## Finding the biaxial strain in the (0001) plane at which BN (P6_3/mmc) reaches a target band gap

Calculations with rev-vdW-DF2 in CP2K are used to locate the biaxial strain in the (0001) plane at which BN (P6_3/mmc) has a band gap of 3.747 eV, within 0.020 eV. Calculations are available only at -3, -1.5, 0, +1.5 and +3 %.

At 0 %, the starting point, the value is 3.514 eV. This is too low, and a single run does not show which direction raises it, so a second run is made at +3 %. It gives 3.273 eV. A straight line through the previous two results crosses the target at about −2.9 %. Taking the nearest available setting, −3 %, yields 3.754 eV. This lies within the tolerance, and the search ends after three runs.